The goal was to identify which of 13 crystals of two elements has a density of 9.91 g/cm³ to within 0.60 g/cm³. For this purpose, the density was calculated with PBEsol in VASP, one candidate after another.

The mean atomic mass of each candidate is already known and is listed in the following table.

```
candidate   structure  mean atomic mass (u)
LuCu5           F-43m                 82.12
PdF2           rutile                 48.14
WS3            P4/ncc                 70.00
Nb3Ga2         P4/mbm                 83.63
Nb3W             P2/m                115.64
CrAl3      Cu3Au type                 33.24
TiW7            P-4m2                166.84
LiI              Cmcm                 66.92
TaW4             R-3m                183.26
La3Pb      Cu3Au type                155.98
PdGe             Pnma                 89.53
PtW              Pmma                189.46
AlP              R-3m                 28.98
```

Since earlier results for crystals of two elements show that a higher density is mostly found where the mean atomic mass is higher, the search was directed accordingly.

The search started with PtW, whose density comes out as 20.88 g/cm³.

As the value lies above the target, the search continued with PdGe, which has a lower mean atomic mass of 89.53 u and gives 9.39 g/cm³.

The crystal thus meets the target of 9.91 g/cm³ within the tolerance and is the one the search was aimed at.